At what share of P replaced by As does the density of MoP2 (C2/m) reach 7.80 g/cm³, within 0.10 g/cm³? We answer this with calculations using PBEsol in VASP 6.6.1. Only the following settings are available for runs: 0, 25, 50, 75 and 100 %.

Starting at 50 %, we find 7.23 g/cm³. Too low, but a single point says nothing about the slope. We therefore run at 75 %, which gives 7.76 g/cm³. That is within the tolerance, and the search is complete.